Target in-plane stress of Y2GeO5 (C2/c): determination of the biaxial strain in the (001) plane

Target: an in-plane stress of 1.7 GPa for Y2GeO5 (C2/c), within 0.3 GPa, set by biaxial strain in the (001) plane. Runs use PBE in VASP 6.6.1. Calculations are available only at -1.6, -0.8, +0.8 and +1.6 %.

Starting at −1.6 % gives −3.0 GPa. The value so far is too low. Since more stretching needs more tensile stress, the next setting is −0.8 %, which gives −1.5 GPa. A straight line through the last two runs reaches the target at about +0.91 %. The nearest available setting, +0.8 %, gives 1.5 GPa. The result is within the tolerance, so the search stops here, after three runs.